The target is a minimum direct gap of 2.33 eV for Li6AsP (P-6m2), within 0.03 eV. The corresponding biaxial strain in the (10-10) plane is located by a sequence of HSE06@PBE calculations in GPAW. All values refer to crystal structures that had been relaxed with PBE in an earlier step. The set of settings at which runs are possible is limited to 0, +1.5, +3 and +4.5 %.

The search begins at 0 %, where the value is 2.71 eV. The search began at an extreme of the available settings. The value obtained there was too high, which leaves only settings on one side. Of these, +1.5 % is taken next and gives 2.50 eV. A straight line through the last two runs reaches the target at about +2.7 %. The nearest available setting, +3 %, gives 2.31 eV. Since this is within the tolerance, the search terminates here, having required three runs.